Which of the crystals of space group R3m meets a mean nearest-neighbour distance target

One candidate at a time, the mean nearest-neighbour distance is calculated with PBEsol in the unnamed plane-wave code until one of 8 crystals of space group R3m gives 2.84 Å within 0.02 Å. The table gives the known mean atomic mass of each candidate.

```
candidate	mean atomic mass (u)
Co3Ni4Pd8Pt	91.1
InSbAsN	81.4
In2Au2SnSb	144.0
Au2SbCl	137.8
MgHgTe2	120.0
InN	64.4
Ti2GaN	44.9
In7Sb3As4	104.9
```

For crystals of space group R3m, mean atomic mass and mean nearest-neighbour distance have mostly risen together in earlier results: a higher mean atomic mass, a larger mean nearest-neighbour distance. Candidates are picked accordingly. First candidate: Ti2GaN, with a mean nearest-neighbour distance of 2.23 Å. Being below the target, this result points to a crystal with a higher mean atomic mass. MgHgTe2, whose mean atomic mass is 120.0 u, gives 2.80 Å. Since the value is below the target, Au2SbCl follows, with its higher mean atomic mass of 137.8 u. It gives 2.47 Å. The result for Au2SbCl moved away from the target, against the rule of thumb. The mean atomic mass is not all that counts. A higher mean atomic mass should raise the result. Candidate In2Au2SnSb (144.0 u) gives 2.85 Å. This crystal is the one sought. Search complete.